Among 10 films with (110) faces, we want one whose ionisation energy is 4.86 eV, within 0.09 eV. The ionisation energy is calculated for each candidate in turn, with LAK in VASP. The geometries were taken as relaxed with PBE, a different method from the one used for these results.

From earlier calculations, the candidates have the following values of band gap:

```
candidate        crystal structure                     film  band gap (eV)
Na6HgPb2O6(110)                  –   7 Å, Pb at the surface          1.446
SnS(110)                      Pnma                    7.6 Å          1.384
CdTe(110)              zinc blende                   11.7 Å          1.704
Y2Si2O7(110)                     –   11 Å, O at the surface          4.612
Y2Si2SeO6(110)                   –  11 Å, Se at the surface          4.365
NaLaO2(110)               I4_1/amd                   10.2 Å          2.246
AlSb(110)              zinc blende                    4.4 Å          1.732
MgSe(110)                rock salt                    5.8 Å          0.722
HfSiTe4(110)                Cmc2_1                   11.4 Å          0.672
NaCl(110)                        –   8 Å, Na at the surface          5.060
```

Among films with (110) faces, those with a larger band gap mostly have a higher ionisation energy as well, judging by earlier results. That shapes which candidate we try.

1. First up is SnS(110), with an ionisation energy of 5.28 eV.
2. Above target, so on to MgSe(110), where the band gap is smaller (0.722 eV). It gives 4.81 eV.

The search is done, since this crystal is the match. Total: two runs.